Target: a transverse strain of 0.454 % for AlCu (WC type), within 0.060 %. The strain along [1-100] under uniaxial stress is varied in MACE-MPA-0 runs with MACE. The only available settings are -2, -1, +1 and +2 %.

The search starts at +2 %, which gives -0.566 %. The current result is too low. This points to +1 %, because a crystal that is stretched in one direction usually shrinks across it, and the run at +1 % gives -0.288 %.

A straight line through the two latest runs hits the target at about -1.7 %. At -2 %, the nearest available setting, the result is 0.618 %. The linear estimate from the last two runs is about -1.5 %, so the next run is at -1 %, the nearest setting: 0.302 %. No setting meets the target 0.454 %. The neighbouring settings -2 % and -1 % bracket it without either result falling within tolerance, and -1 % comes closest with 0.302 %. Linear interpolation between them puts the target near -1.5 %.